### Which biaxial strain in its plane gives MoSnS4 (single layer) the work function we want?

For MoSnS4 (single layer), the aim is a work function of 5.951 eV, within 0.006 eV. The question is what biaxial strain in its plane gets there, and RPBE calculations in GPAW answer it. The atoms sit where a prior relaxation with PBE placed them. Here the choice is restricted: a run can be set up at -1, 0, +1 and +2 %, but nowhere else.

At 0 %, the starting point, the result is 5.875 eV.

The value is below the target. With a single point the direction is unclear, so the next run is at +1 %, giving 5.918 eV.

Drawing a straight line through the last two results points to roughly +1.8 %. The closest setting on offer, +2 %, yields 5.955 eV.

With that, the target of 5.951 eV is met within the tolerance after three runs.